The question is which of 11 crystals that contain oxygen reaches an effective electron mass of 0.834 mₑ, to within 0.020 mₑ. Each candidate is calculated in turn using LDA in SIESTA 5.4.2. The calculations used crystal structures that had been relaxed beforehand with PBEsol. Earlier calculations give the following values of band gap for the candidates.

| candidate | structure | band gap (eV) |
|---|---|---|
| NbVAg2O6 | Fm-3m | 0.303 |
| BaCO3 | Pnma | 4.351 |
| Na2TaNbO6 | Pm | 1.988 |
| AlIn3O6 | R3 | 1.677 |
| Hf2GeSnO8 | Immm | 1.768 |
| Ba2ZrTiO6 | Pmm2 | 2.301 |
| ZrHf3O8 | C2/c | 4.225 |
| TaNbAg2O6 | R3 | 1.546 |
| ScTaSn2O6 | Pmm2 | 1.951 |
| Ba2TiSnO6 | Pmm2 | 1.897 |
| Mg2CdO3 | P-3m1 | 2.019 |

For crystals that contain oxygen, earlier results show that a larger band gap mostly goes with a larger effective electron mass, and the choice of candidates followed this trend.

1. We start with Hf2GeSnO8, which gives an effective electron mass of 0.330 mₑ.
2. The value lies below the target. The next candidate, ZrHf3O8, has a larger band gap of 4.225 eV and gives 0.831 mₑ.

This is within the tolerance, and the search ended after two runs with this crystal.